For AlAs (zinc blende), we search for the biaxial strain in the (111) plane that brings the in-plane stress to 3.15 GPa within 0.30 GPa. Each run is a PBEsol calculation in VASP 6.6.1. The choice is limited to -2, -1, +1 and +2 %. Runs at other settings are not possible.

A first run at −1 % yields −1.63 GPa. The result so far is too low, and more stretching needs more tensile stress. On that basis the search continues with +2 %, which returns 2.97 GPa. That is close enough to the target of 3.15 GPa, and the search stops after two runs.